For CaO (rock salt), we want the pressure that gives a volume per atom of 13.45 Å³ within 0.05 Å³. Calculations with PET-OMat-S in UPET settle this. Keep in mind that runs can be done only at 0, 3, 6 and 9 GPa.

Our first run is at 3 GPa. It yields 13.80 Å³. Our value is too high. It is known that pressure lowers the volume per atom. Following that, we try 9 GPa and obtain 13.15 Å³. A linear estimate from the last two runs puts the target near 6.2 GPa. We run at 6 GPa, the closest setting available, and get 13.46 Å³. The result lies within the tolerance, and the search is done after three runs.